Among 10 crystals of space group P-4m2, we looked for a minimum optical phonon frequency of 35.4 cm⁻¹ to within 6.0 cm⁻¹, calculating one candidate at a time with r2SCAN in the unnamed code. Earlier calculations had given the bulk modulus for every candidate, as shown in the following table.

```
candidate  bulk modulus (GPa)
AlBP2                     117
CdHgTeS                    48
InCuSe2                    62
ZnCdO2                    127
GePb4C3                    70
InAuSb2                    53
InBP2                     101
Al2BiAs                    58
TaNbC2                    226
GaBP2                     118
```

Earlier results had shown that, for crystals of space group P-4m2, the bulk modulus and minimum optical phonon frequency mostly rise together, a higher bulk modulus going with a higher minimum optical phonon frequency. This informed the choice.

First calculated was GaBP2, with a minimum optical phonon frequency of 180.0 cm⁻¹. Too high. The next candidate, CdHgTeS, had a lower bulk modulus of 48 GPa and came out at 11.9 cm⁻¹. A linear estimate gave about 58 GPa for the bulk modulus. The closest candidate left was Al2BiAs, with 58 GPa, and it came out at 69.6 cm⁻¹. Since the result was too high, we chose InAuSb2, with a lower bulk modulus (53 GPa). Its result was 37.5 cm⁻¹. The result was within the tolerance, and the search ended with this crystal.